### Finding the right pressure for the lattice parameter c of CsNaPdI2Br4 (I-4m2)

At what pressure does the lattice parameter c of CsNaPdI2Br4 (I-4m2) reach 8.5367 Å, within 0.0100 Å? Calculations with r2SCAN+D3(BJ)-ATM in the unnamed plane-wave code answer the question. Runs were possible at a fixed set of values, namely 0, 1.5, 3 and 6 GPa.

The search begins at 0 GPa, which gives 8.8145 Å. So far the value is too high. Physics tells us that pressure usually shortens the lattice parameters. That points the search toward 3 GPa. The run there gives 8.5397 Å. This result is close enough to the target of 8.5367 Å. The search is over after two runs.